Which of 11 crystals of four elements has a transverse speed of sound of 2.09 km/s, within 0.10 km/s? Candidates are calculated one at a time with MACE-MPA-0 in MACE 0.3.16. The mean atomic mass of each candidate is already known and is listed below.

```
candidate     structure  mean atomic mass (u)
NbWSi3Ge           Amm2                  72.3
Lu2TiNbO7            Cm                  54.8
Cr2AlWN4           P3m1                  46.4
ZrHfTiSe6          P3m1                  87.9
Ga3InB4O12          R32                  28.0
Ca2LaIrO6           R-3                  50.7
LuYAl2O6         P4/mmm                  41.4
Sc7Ga5Ge6O30         P1                  32.9
Mg4ZrHfO8          C2/m                  35.4
ZnCdHgTe3          P3m1                 126.9
Ti3V3Al2C4         P3m1                  33.2
```

Among crystals of four elements, a higher mean atomic mass mostly goes with a lower transverse speed of sound. This is known from earlier results. We use it to choose the next candidate.

Candidate 1 is Cr2AlWN4. Its transverse speed of sound is 3.75 km/s. The value lies above the target. The next choice is ZrHfTiSe6, with a higher mean atomic mass of 87.9 u. It gives 2.41 km/s. This result is too high, so the next candidate should have a higher mean atomic mass. It is ZnCdHgTe3, with a mean atomic mass of 126.9 u, and gives 1.53 km/s. By the search rule and the results so far, the wanted crystal should have a mean atomic mass from 87.9 u to 126.9 u. Among the untried candidates, none has a mean atomic mass in this range. The search therefore ends here. The closest result is 2.41 km/s, obtained for ZrHfTiSe6.